We seek the shear strain between [1-100] and [11-20] for which the mean nearest-neighbour distance of MoTeSe (R3m) equals 2.581 Å within 0.001 Å. The calculations are done with PET-OMat-S+D3(BJ) using UPET. The set of possible settings was limited to 0, +2.25, +4.5 and +6.75 %.

We begin at 0 %. The result is 2.596 Å. Since the first setting lies at one end of the range, a result that is too high leaves only one side open. The search moves to +4.5 %. This run gives 2.581 Å. The result is within the tolerance. No further runs are needed.